Biaxial strain in the (001) plane as a route to a target mean nearest-neighbour distance in La2Se2O (P2_1/c)

For La2Se2O (P2_1/c), the aim is a mean nearest-neighbour distance of 2.647 Å, within 0.001 Å, and the biaxial strain in the (001) plane needed for it is sought through calculations with PET-MAD-S 1.6 in UPET. Runs could be performed at -1.6, -0.8, 0, +0.8 and +1.6 % and at no other settings.

A first calculation at 0 % gives 2.651 Å. Here the value was too high, and stretching a crystal usually moves its atoms apart. The next setting chosen on that basis was -1.6 %, giving 2.639 Å.

The last two runs, joined by a straight line, point to about -0.53 %. The closest available setting, -0.8 %, gives 2.647 Å. The result falls within the tolerance, which concluded the search.

For reference, the following table gathers every run described above in the sequence in which it was made.

\begin{tabular}{lr}
\hline
strain (\%) & mean nearest-neighbour distance (Å) \\
\hline
0 & 2.651 \\
-1.6 & 2.639 \\
-0.8 & 2.647 \\
\hline
\end{tabular}